We look for the pressure that brings the minimum direct gap of Al3In2As3P2 (R3m) to 1.58 eV (tolerance 0.02 eV), calculating with r2SCAN+D4 in the unnamed code. Settings available for runs: 0, 2, 4 and 8 GPa. Intermediate values are not covered.

A first run at 0 GPa yields 1.42 eV. Since the first run already sat at the end of the range and fell short of the target, only settings on one side are left. Next is 2 GPa: 1.54 eV. The direction was right, the step too short. At 4 GPa, further on, the result is 1.64 eV. The closest result is 1.54 eV for 2 GPa, which is still outside the tolerance. Its neighbour setting gives a result on the other side of 1.58 eV, so the target lies between 2 GPa and 4 GPa. A straight line through both results crosses the target at about 2.8 GPa.